Here the task is to find, among 11 crystals that contain zirconium, a crystal with a band gap of 1.30 eV, within 0.20 eV. The band gap is calculated in VASP 6.6.1 with HSE06, candidate by candidate. Previous calculations provide the formation energy for all candidates.

| candidate | structure | formation energy (eV/atom) |
|---|---|---|
| SrZrO3 | R-3c | -3.46 |
| Ba2ZrGeO6 | P4/mmm | -2.84 |
| ZrSn3O8 | I-42m | -2.07 |
| MgZrTlIr | F-43m | -0.40 |
| ThZrTiO6 | Cm | -3.63 |
| Ba3Zr2TiO9 | P-3m1 | -3.41 |
| ZrO2 | rutile | -3.61 |
| SrZrO3 | I4/mcm | -3.46 |
| ZrCdO3 | R-3 | -2.60 |
| CaZrO3 | I4/mcm | -3.41 |
| ZrIrAs | half-Heusler | -1.19 |

The choice of candidates rests on earlier results for crystals that contain zirconium: in these, a higher formation energy usually comes with a smaller band gap. The search starts with SrZrO3 (I4/mcm), which gives 5.24 eV. This is too high, so a crystal with a higher formation energy comes next: MgZrTlIr, with a formation energy of -0.40 eV/atom. It gives 1.02 eV. This is too low, so a crystal with a lower formation energy comes next: ZrIrAs, with a formation energy of -1.19 eV/atom. It gives 1.21 eV. This crystal meets the target, and the search ends after three runs.